Sought is the pressure at which VMnAs2Br2 (Pm) has a maximum atomic spin moment of 2.78 μB (within 0.01 μB). Calculations with PBE in GPAW are used for this. All structures had been relaxed beforehand, with PBEsol. The runs are restricted to 0, 0.5, 1 and 1.5 GPa.

First, 0 GPa is tried. This gives 2.94 μB. Too high a value was returned by the first run, made at an extreme setting. This left settings on a single side, of which 1 GPa was taken next. It gave 2.78 μB. The target of 2.78 μB is reached within the tolerance. No further settings were tried.